# Finding the biaxial strain in the (001) plane at which Ca2SeSO6 (Pmn2_1) reaches a target density

The goal is a density of 3.165 g/cm³ for Ca2SeSO6 (Pmn2_1), within 0.005 g/cm³, by adjusting the biaxial strain in the (001) plane. The runs below were done with PBE in Quantum ESPRESSO. The set of settings is fixed at 0, +1.2, +2.4 and +3.6 %, and runs outside that set are not possible.

I started at 0 %, which gives 3.258 g/cm³.

Here it helps to recall that stretching a crystal usually lowers its density. The value is currently too high, so the next run uses +1.2 % and gives 3.225 g/cm³.

From a straight line through the two most recent results, the target should be at about +3.4 %. The run at +3.6 %, as close as possible to that, gives 3.165 g/cm³.

That counts as a match for the target, and the search is finished after three runs.